We look for the strain along [001] under uniaxial stress that brings the electronic permittivity of Mg2C (antifluorite) to 8.60 within 0.01, using PBEsol in Quantum ESPRESSO. The set of possible settings consists of -3.6, -2.4, -1.2 and 0 % and nothing in between.

We start at 0 % and obtain 8.86.

The run at the extreme setting returns a value above the target. This leaves settings on one side only, and the next candidate there is -1.2 %. It yields 8.76.

The last two runs, joined by a straight line, reach the target near -3.1 %. The run at -3.6 %, the nearest setting, returns 8.60.

The result meets the target 8.60 within the tolerance, and we stop here after three runs.